The task is to find the strain along [0001] under uniaxial stress that brings the mean nearest-neighbour distance of InP (wurtzite) to 2.5363 Å, within 0.0005 Å, with LDA calculations in CP2K. Runs could be performed at 0, +1.2, +2.4 and +3.6 % and at no other settings.

Starting at +1.2 %, the result is 2.5297 Å. It is known that stretching a crystal usually moves its atoms apart. As the current value is too low, the next run uses +2.4 % and gives 2.5329 Å.

A straight line through the last two runs reaches the target at about +3.7 %. The nearest available setting, +3.6 %, gives 2.5362 Å. This lies within the tolerance, and the search ends after three runs.